**Finding a crystal with the required ionisation energy among films that contain scandium**

Problem: which of the 14 films that contain scandium has an ionisation energy of 5.30 eV, to within 0.09 eV? The ionisation energy is calculated with PBE in CP2K 2026.2, one candidate at a time. Before these calculations, the structures were relaxed with PBEsol. Earlier calculations give the band gap of each candidate, listed below.

| candidate | crystal structure | film | band gap (eV) |
|---|---|---|---|
| YScIn2N4(010) | Cm | 6.6 Å | 0.346 |
| Li2ScInO4(100) | I-4m2 | 6.4 Å | 2.613 |
| ScNbO4(001) | P2/c | 10.1 Å | 3.063 |
| Sc2AlIn2N5(100) | – | 9 Å, Al at the surface | 0.232 |
| Sc5Al5In10Sb4N16(010) | – | 8 Å, Sb at the surface | 0.941 |
| ScGe2SbTe5(010) | Cm | 8.9 Å | 0.252 |
| Sc2TeSeO(11-20) | R3m | 5.5 Å | 1.363 |
| Sc3AlN4(11-20) | R-3m | 7.8 Å | 0.211 |
| LaScO3(001) | Pnma | 5.6 Å | 3.438 |
| ScIn2Cu3O6(010) | C2/m | 4.9 Å | 0.681 |
| ScGaN2(001) | Fd-3m | 10.9 Å | 1.327 |
| YSc4N5(110) | I4/m | 15.3 Å | 0.290 |
| ScAlN2(110) | P4/mmm | 10.7 Å | 1.307 |
| Sc2CO(11-20) | P-6m2 | 5.7 Å | 0.342 |

Earlier results for films that contain scandium show that those with a larger band gap mostly have a higher ionisation energy. This guides the choice.

First, YSc4N5(110): 3.86 eV. Since the value falls short of the target, we choose a larger band gap: Sc2TeSeO(11-20) (1.363 eV), which gives 5.03 eV. Too low, so Li2ScInO4(100) is tried next, with its larger band gap of 2.613 eV. Result: 5.34 eV. This crystal therefore meets the requirement, which ends the search.